## Choice of share of Co replaced by Ru for a target density of LuCo3B2 (P6/mmm)

Runs with PBE in SIESTA 5.4.2 determine at which share of Co replaced by Ru the density of LuCo3B2 (P6/mmm) comes to 10.390 g/cm³, within 0.040 g/cm³. Only the settings 0, 16.7, 50, 83.3 and 100 % are accessible to the calculations.

Starting at 50 %, the result is 10.079 g/cm³.

The value is too low. With a single run the direction is unclear, so a second run is made at 83.3 %. It gives 10.406 g/cm³.

This lies within the tolerance, and the search is complete.

Between the runs, the interpolated setting for exactly 10.390 g/cm³ is about 81.7 %.